We search 11 films with (11-20) faces for an ionisation energy of 6.616 eV, within 0.060 eV. Each candidate is calculated in turn with PBEsol in GPAW 26.7.0. The following table lists the band gap of the candidates. All values come from earlier calculations.

| candidate | crystal structure | film | band gap (eV) |
|---|---|---|---|
| Mg4TeSeS2(11-20) | P3m1 | 6.3 Å | 2.574 |
| Mg3HgTe3S(11-20) | P3m1 | 6.7 Å | 1.929 |
| SiGe(11-20) | wurtzite | 5.8 Å, H-capped | 2.091 |
| RbLaS2(11-20) | R-3m | 8.5 Å | 2.521 |
| KBiS2(11-20) | R-3m | 10.2 Å | 1.165 |
| CdPbSe2(11-20) | R-3m | 8.3 Å | 0.975 |
| Mg2AsCl(11-20) | R3m | 10.9 Å | 0.741 |
| Ga3InC3(11-20) | P-6m2 | 3.4 Å | 0.454 |
| YCuSO(11-20) | R3m | 7.6 Å | 1.666 |
| Si(11-20) | P6_3/mmc | 5.7 Å, H-capped | 2.090 |
| BN(11-20) | wurtzite | 12.7 Å | 3.970 |

Earlier results for films with (11-20) faces show that those with a larger band gap mostly have a higher ionisation energy. This guides the choice of candidate.

Mg3HgTe3S(11-20) is calculated first. It gives 5.512 eV.

This lies below the target. We therefore try BN(11-20), whose band gap is larger, at 3.970 eV. Its result is 6.634 eV.

This crystal meets the target of 6.616 eV. No more candidates need testing.